# Longitudinal speed of sound of crystals of two elements: search for a target value

To find which of 15 crystals of two elements has a longitudinal speed of sound of 6.797 km/s within 0.100 km/s, candidates are calculated singly with r2SCAN in the unnamed plane-wave code. Earlier calculations provide the mean nearest-neighbour distance of all candidates. They are listed here.

| candidate | mean nearest-neighbour distance (Å) |
|---|---|
| IrGe (C2/m) | 2.4979 |
| HfZn3 (Fm-3m) | 2.7325 |
| ThIr2 (cubic Laves) | 2.8696 |
| Nb3S4 (P6_3/m) | 2.4789 |
| Mg7Zn (P-6m2) | 3.0743 |
| RuSi (P2_13) | 2.3781 |
| Y2C (R-3m) | 2.4859 |
| Rh3Ru (Cu3Au type) | 2.6829 |
| GaN (rock salt) | 2.1092 |
| PtIr3 (Cu3Au type) | 2.7344 |
| ThSn3 (Cu3Au type) | 3.3535 |
| CoSi2 (fluorite) | 2.3014 |
| RuTe2 (Pa-3) | 2.6676 |
| WP (WC type) | 2.4565 |
| Nb4W5 (P-3m1) | 2.7452 |

Among crystals of two elements, a larger mean nearest-neighbour distance has mostly gone with a lower longitudinal speed of sound in earlier results. The search uses this to pick the next candidate.

The first candidate is ThSn3, with a longitudinal speed of sound of 3.536 km/s. The result falls short of the target. Y2C, whose mean nearest-neighbour distance is smaller at 2.4859 Å, follows and gives 4.846 km/s. With the value too low, the next candidate is CoSi2, with a smaller mean nearest-neighbour distance (2.3014 Å). It yields 7.691 km/s. A straight line through the last two points suggests a mean nearest-neighbour distance of about 2.3594 Å, so RuSi, with 2.3781 Å, is next. It gives 6.731 km/s. This crystal meets the target of 6.797 km/s, so the search stops here.